The task is to find, among 9 crystals of space group P3m1 that contain carbon, one with an elastic constant C33 of 464.08 GPa ± 5.00 GPa. Candidates are calculated one by one with PET-OMAD-S in UPET.

The table below gives the volume per atom of each candidate, taken from earlier calculations.

| candidate | volume per atom (Å³) |
|---|---|
| Zr2TaC2N | 11.82 |
| TiW3C2N2 | 10.12 |
| TaNb3Si2C6 | 12.78 |
| MoSi4C5 | 10.79 |
| HfWMoC3 | 10.83 |
| NbVC | 12.22 |
| HfTiWC3 | 10.71 |
| ZrHf2BC2 | 12.90 |
| HfTi5CN5 | 9.75 |

Earlier results on crystals of space group P3m1 that contain carbon give a trend. Where the volume per atom is larger, the elastic constant C33 is mostly lower. The choice of candidate follows it.

The search starts with NbVC, whose elastic constant C33 is 354.41 GPa.

The result lies below the target. Next is HfWMoC3, with a smaller volume per atom of 10.83 Å³. It gives 440.46 GPa.

A linear estimate from the last two results gives a volume per atom of about 10.45 Å³. The nearest remaining candidate is HfTiWC3, with 10.71 Å³. Its result is 461.98 GPa.

This is the crystal that was sought. The search ends.